# Adjusting the biaxial strain in the (001) plane to reach a target band gap in Al3InCd2O8 (Cm)

The task was to determine the biaxial strain in the (001) plane that brings the band gap of Al3InCd2O8 (Cm) to 1.046 eV within 0.010 eV. I used PBEsol in VASP for this. Only the settings 0, +1.5, +3 and +4.5 % can be run, and no values in between.

At 0 %, the first calculation gave 1.202 eV. With the extreme setting of the first run giving too high a result, every remaining candidate lay on a single side of it. Of these, +1.5 % was tried next, and the calculation returned 1.149 eV. Drawing a straight line through the last two results, one arrives at about +4.4 %. The closest setting available is +4.5 %, and it gave 0.952 eV. On a straight line through the two latest runs, the target falls at about +3.1 %. The run at +3 %, the closest available, gave 1.050 eV. With 1.050 eV at +3 %, the target of 1.046 eV is met, after four runs.